## Search over pressure for a target lattice parameter c in Ga5InAs3P3 (P3m1)

For Ga5InAs3P3 (P3m1), the goal is a lattice parameter c of 19.273 Å within 0.020 Å, and the pressure that gives it is sought through PET-OMat-S+D3(BJ) calculations in UPET. Runs are possible at 0, 1.5, 3 and 4.5 GPa only, so the answer has to be one of these settings.

With the setting at 3 GPa, the first result is 19.327 Å.

With the value too high, the choice of the next setting follows from the fact that pressure usually shortens the lattice parameters. It is 4.5 GPa, with a result of 19.221 Å.

No available setting reaches the target of 19.273 Å within the tolerance. It lies between the results for the neighbouring settings 3 GPa and 4.5 GPa, but neither comes close enough. The closest is 4.5 GPa, with 19.221 Å, and a straight line between the two results reaches 19.273 Å at about 3.8 GPa.